Finding the biaxial strain in the (001) plane that gives GeSnPb5C5 (Cm) the wanted density

This search concerns GeSnPb5C5 (Cm). We want the biaxial strain in the (001) plane at which its density is 8.300 g/cm³, within 0.030 g/cm³. All runs use PBE+D3 in CP2K. The available settings are 0, +1, +2 and +3 %. No other values can be used.

At +3 %, the first run gives 8.224 g/cm³.

So far the result is too low. We use a known fact here: stretching a crystal usually lowers its density. This points to +2 %, which gives 8.354 g/cm³. Settings +2 % and +3 % sit next to each other. The target 8.300 g/cm³ falls between their results. Neither is close enough. The nearer one is +2 %, with 8.354 g/cm³. Drawing a line between them, we reach the target at about +2.4 %.